For Si (diamond), we search for the thickness of a hydrogen-capped film with (110) faces that gives an ionisation energy of 4.791 eV, with a tolerance of 0.020 eV. The calculations use revTPSS in VASP 6.6.1. Structure relaxation was done beforehand, using PBEsol. The settings we are able to run are 3.8, 5.8, 7.7 and 9.6 Å, and no others.

Starting at 5.8 Å, we obtain 4.936 eV. Too high so far. To see which way the value moves, we try 9.6 Å and get 4.780 eV. At 9.6 Å the value is 4.780 eV, which is close enough to 4.791 eV. This took two runs.